At what pressure does the change in volume per atom of TaAlGe2O6 (Fm-3m) come to −0.87 %, within a tolerance of 0.10 %? This is settled by calculations at the LDA level in VASP 6.6.1. Calculations are, however, available only at 2, 4, 6 and 8 GPa, so the answer must be drawn from these settings alone.

The first run, at 4 GPa, gives −1.82 %.

This is too low, and a single run does not show in which direction to proceed, so a second run is made at 6 GPa. It gives −2.66 %.

A linear estimate from the last two points places the target near 1.7 GPa, so the next run is at 2 GPa, the closest setting available. It gives −0.93 %.

The target of −0.87 % is thereby met to within the tolerance, and the search stops here.